### The biaxial strain in the (0001) plane at which CdPbTeSe (R3m) reaches a target density

At which biaxial strain in the (0001) plane does the density of CdPbTeSe (R3m) reach 7.289 g/cm³, within 0.005 g/cm³? RPBE calculations in Quantum ESPRESSO answer this. Only -1.5, -1, -0.5 and 0 % are available as settings for the runs.

At 0 %, the first calculation yields 7.195 g/cm³. We know that stretching a crystal usually lowers its density. With the current value too low, this points to -0.5 %, which yields 7.230 g/cm³.

The last two runs, joined by a straight line, reach the target near -1.34 %. The run at -1.5 %, the nearest setting, returns 7.292 g/cm³. The result meets the target 7.289 g/cm³ within the tolerance, and we stop here after three runs.